### Screening crystals that contain antimony for a given effective hole mass

Among 9 crystals that contain antimony, we look for one with an effective hole mass of 0.277 mₑ, within 0.020 mₑ. Each candidate is calculated in turn with r2SCAN in VASP.

For each candidate, the band gap is already known from previous calculations:

```
candidate        structure  band gap (eV)
Al3SbAsP            C222_1            1.4
LiSbS3                 R3c            0.7
Zn2Sn2SbAsP2            P1            0.5
Al4SbAsP2            P-42m            0.9
Ag6SbPSe6               R3            1.1
Al2GaInSb2P2            Cm            0.3
Al5Ga3Sb4As4            Pm            0.4
LaPtSb        half-Heusler            0.3
Rb2Mg2SbP             P4mm            1.5
```

Within crystals that contain antimony, earlier results link a larger band gap to a larger effective hole mass in most cases. This points the search to the next candidate.

First comes Al2GaInSb2P2, whose effective hole mass is 0.241 mₑ. Too low. The next candidate should have a larger band gap, so we take Al5Ga3Sb4As4 (0.4 eV). Its result is 0.177 mₑ. Against the rule of thumb, Al5Ga3Sb4As4 lies further from the target. Other factors than the band gap play a part, and we go on. Since the value falls short of the target, Zn2Sn2SbAsP2 follows, with a larger band gap of 0.5 eV. It yields 0.107 mₑ. For Zn2Sn2SbAsP2 the value went the wrong way, although the rule of thumb suggested otherwise. The band gap alone does not decide the outcome. To raise the result, we choose Al4SbAsP2, whose band gap of 0.9 eV is larger. The calculation gives 0.282 mₑ. That settles the search: this crystal is the one wanted.